Among 9 crystals that contain tantalum, one is sought whose transverse speed of sound equals 3.219 km/s to within 0.100 km/s. Candidates are calculated one by one with MACE-MPA-0 in MACE 0.3.16.

The table lists the volume per atom of each candidate, taken from earlier calculations.

| candidate | structure | volume per atom (Å³) |
|---|---|---|
| HfTaSi | Fmmm | 17.3 |
| Ta3Nb2VN6 | P3 | 11.1 |
| TaW2Mo | P2/m | 16.5 |
| NaLiTa2O6 | Pmm2 | 12.7 |
| TiTaGe2 | Pmm2 | 16.4 |
| TiTa2VC4 | P4/mmm | 10.4 |
| TiTaNbC3 | I4mm | 10.9 |
| TaNb3C2N2 | R-3m | 11.2 |
| LaTaCoAu | Amm2 | 20.9 |

Earlier results for crystals that contain tantalum show that those with a larger volume per atom mostly have a lower transverse speed of sound. This guides the choice.

The first candidate is LaTaCoAu. Its transverse speed of sound comes out as 1.388 km/s. The value lies below the target. Next comes TiTaGe2, which has a smaller volume per atom, namely 16.4 Å³, and gives 2.169 km/s. By a linear estimate from the last two results, the target corresponds to a volume per atom near 10.4 Å³. TiTa2VC4, with 10.4 Å³, is the closest remaining candidate and gives 4.602 km/s. A linear estimate places the target at a volume per atom of about 13.8 Å³. Among those not yet calculated, NaLiTa2O6 comes closest with 12.7 Å³. It yields 3.326 km/s. No crystal was found. The volume per atom sought lies between 12.7 Å³ and 16.4 Å³, according to the results obtained and the rule that directed the search. There is no untried candidate within these bounds. Of the crystals computed in four runs, NaLiTa2O6 came closest, with 3.326 km/s.